We look for a Young's modulus of 144.07 GPa, within 10.00 GPa, among 10 crystals that contain tantalum. Each candidate gets its own SevenNet-l3i5 calculation in SevenNet.

The table lists the volume per atom of each candidate from earlier calculations.

| candidate | structure | volume per atom (Å³) |
|---|---|---|
| HfTiTa2N4 | P2/m | 10.76 |
| YTaO4 | Pmn2_1 | 22.42 |
| TaWMo2As4 | Pmm2 | 16.77 |
| ZrTaNb2N4 | Pmm2 | 11.16 |
| CsLiTa2O6 | P4/mmm | 13.29 |
| Ta2Al3Ni | P6_3/mmc | 14.78 |
| TiTaSi2Ge2 | F222 | 15.48 |
| TiTaAl5Co | P4/mmm | 15.20 |
| Ta4C5 | I4/m | 12.22 |
| Ta2Nb4S15 | Cm | 23.28 |

The choice is guided by earlier results. For crystals that contain tantalum, a larger volume per atom mostly means a lower Young's modulus. For the first candidate, YTaO4, the Young's modulus is 52.08 GPa. The value falls short. A smaller volume per atom should help, so TaWMo2As4 (16.77 Å³) is next. It gives 140.21 GPa. This crystal meets the target. No further candidates are needed.